Among 8 crystals that contain chlorine, the one with a band gap of 2.9 eV, within 0.1 eV, was sought. The band gap was calculated for one candidate at a time at the LDA level with VASP. The formation energy of each candidate, as known from earlier calculations, is listed in the following table.

```
candidate,structure,formation energy (eV/atom)
K2TeCl6,Fm-3m,-1.43
Li5AgCl6,C2/m,-1.76
KTlTeCl6,F-43m,-1.19
BaCl2,fluorite,-2.81
CsRbAl2BrCl5,Imm2,-1.68
Na2Cl3,R-3c,-1.38
Li5AuCl6,C2/m,-1.66
Li5CuCl6,C2/m,-1.75
```

The choice of the next candidate was based on earlier results for crystals that contain chlorine, according to which a higher formation energy is mostly accompanied by a smaller band gap.

Initially, CsRbAl2BrCl5 was calculated, and its band gap was found to be 1.3 eV.

As the value was too low, Li5AgCl6 was taken next because of its lower formation energy of −1.76 eV/atom. A value of 3.6 eV was obtained.

This result is too high, so a crystal with a higher formation energy was chosen next: Li5CuCl6, whose formation energy is −1.75 eV/atom. It gave 2.9 eV.

Agreement within the tolerance was thereby obtained, and the search among the crystals was ended after three runs.